For YSbTe4 (P-6m2), we look for the pressure that gives a lattice parameter a of 4.362 Å within 0.010 Å. Each run is a calculation with PBE in GPAW. Calculations can be carried out only at the following settings: 0, 1.5, 3 and 4.5 GPa.

Starting at 3 GPa, the value comes out as 4.200 Å.
The value obtained so far is too low. Since pressure usually shortens the lattice parameters, the next run uses 0 GPa, which gives 4.359 Å.
With this value the target of 4.362 Å is met within the tolerance, and the search is finished.